Which share of Si replaced by Ge gives Si3N4 (P6_3/m) a band gap of 3.1 eV, within 0.1 eV? Calculations with r2SCAN in the unnamed plane-wave code settle this. We pick the answer from 0, 33.3, 50, 83.3 and 100 %, because those are the only settings we can run.

Starting at 0 %, we obtain 5.0 eV. We begin at the edge of the range and get a value that is too high. This leaves one direction open, so we continue with 33.3 % and obtain 4.3 eV. Fitting a straight line to the last two runs puts the target near 90 %. We take 83.3 %, the closest setting, which yields 3.1 eV. That is within the tolerance, so no further runs are needed.